**Finding a crystal with a wanted product of resistivity and mean free path among crystals of space group P4mm that contain iridium**

Among 13 crystals of space group P4mm that contain iridium, which reaches a product of resistivity and mean free path of 10.379 ×10⁻¹⁶ Ω m² to within 0.200 ×10⁻¹⁶ Ω m²? Calculations with the unnamed plane-wave code at the PBEsol level, one crystal at a time, decide it. Each candidate's Fermi velocity, from earlier calculations:

```
candidate  mean Fermi velocity (×10⁵ m/s)
TaAlCoIr                             4.60
TiCuIrW                              2.54
TiAlNiIr                             3.40
PtRhIr2                              4.95
TiCoIr2                              2.35
TiAlCoIr                             2.42
AlCuIrRu                             2.75
TiIrRuW                              2.82
TiIrRuGe                             2.64
VIrRuGe                              3.82
TiAlRhIr                             3.06
NbPtIrRu                             4.03
TaAlNiIr                             4.92
```

Earlier results for crystals of space group P4mm that contain iridium show that those with a higher Fermi velocity mostly have a smaller product of resistivity and mean free path, which guides the choice.

We start with NbPtIrRu, which gives 9.404 ×10⁻¹⁶ Ω m². Too low. Next is VIrRuGe, with the lower Fermi velocity of 3.82 ×10⁵ m/s, giving 7.375 ×10⁻¹⁶ Ω m². With VIrRuGe, the value went the wrong way, which shows that the Fermi velocity is not the only factor. We go on. Since the value is too low, we pick TiCuIrW with its lower Fermi velocity (2.54 ×10⁵ m/s) and obtain 12.705 ×10⁻¹⁶ Ω m². A straight line through the last two results puts the target at a Fermi velocity of about 3.10 ×10⁵ m/s. Closest among those left is TiAlRhIr (3.06 ×10⁵ m/s), which gives 10.253 ×10⁻¹⁶ Ω m². That is within tolerance. This crystal is the one looked for, and the search ends.